## Screening crystals of space group R-3c that contain sulfur for a chosen lattice parameter a

We are looking for a lattice parameter a of 6.701 Å, within 0.030 Å, among 8 crystals of space group R-3c that contain sulfur. The lattice parameter a is calculated for one crystal at a time, with MACE-MPA-0 in MACE. We already know the mean atomic mass of every candidate, as listed below.

```
candidate  mean atomic mass (u)
Lu2S3                      89.2
Ga2S3                      47.1
AlGaS3                     38.6
Al2S3                      30.0
ScBS3                      30.4
In2S3                      65.2
AlInS3                     47.6
SO3                        20.0
```

This trend holds for crystals of space group R-3c that contain sulfur in earlier results: a higher mean atomic mass mostly comes with a larger lattice parameter a. It helps us decide which candidate to try.

Starting with Al2S3, we get 6.074 Å. Since the result is too low, Ga2S3 comes next. Its mean atomic mass of 47.1 u is higher. The calculation gives 6.219 Å. This is too low, so a crystal with a higher mean atomic mass is chosen next: In2S3, with a mean atomic mass of 65.2 u. It gives 6.639 Å. Being below the target, the result points to a higher mean atomic mass. For Lu2S3 (mean atomic mass 89.2 u), the calculation gave 6.703 Å. So this crystal is the one we were looking for.